Among 11 crystals of three elements, we look for a maximum zone-centre phonon frequency without LO shift of 194 cm⁻¹ within 30 cm⁻¹. Candidates are run one after another with PET-OMAD-S in UPET. Each candidate's mean atomic mass is known beforehand and given below.

| candidate | mean atomic mass (u) |
|---|---|
| HfSi7C8 (Pm) | 29 |
| HfCu4S4 (I-42m) | 62 |
| Ni2AgSn (Heusler) | 86 |
| HfSnO4 (P-4m2) | 60 |
| LaH2Cl (P6/mmm) | 44 |
| MoSiAs (P4/nmm) | 66 |
| PdWSi (Cm) | 106 |
| K2PtCl4 (P4/mmm) | 59 |
| PdPt3Si4 (Pm) | 100 |
| HfV3Si8 (Amm2) | 46 |
| CuAu2Sn3 (P-3m1) | 136 |

Earlier results for crystals of three elements show that those with a higher mean atomic mass mostly have a lower maximum zone-centre phonon frequency without LO shift. This guides the choice of candidates. A first run on HfV3Si8 yields 492 cm⁻¹. The value lies above the target. Next is Ni2AgSn, whose mean atomic mass of 86 u is higher, and it gives 212 cm⁻¹. With this result, the crystal that was looked for is found after two runs.